For Ga2In3As2P3 (R3m), the pressure that gives a density of 5.166 g/cm³ within 0.010 g/cm³ is determined with PBEsol, using the unnamed plane-wave code. Runs are restricted to 0, 1, 2, 3 and 4 GPa.

At 0 GPa, a value of 4.962 g/cm³ is obtained in the first run. The value obtained so far is too low. Since pressure raises the density, 2 GPa was run next, and 5.103 g/cm³ was obtained. By linear estimate, the target should be reached at about 2.9 GPa. The next run is therefore made at 3 GPa, which gives 5.169 g/cm³. With this, 5.166 g/cm³ is reached within the tolerance, and no further setting is tried.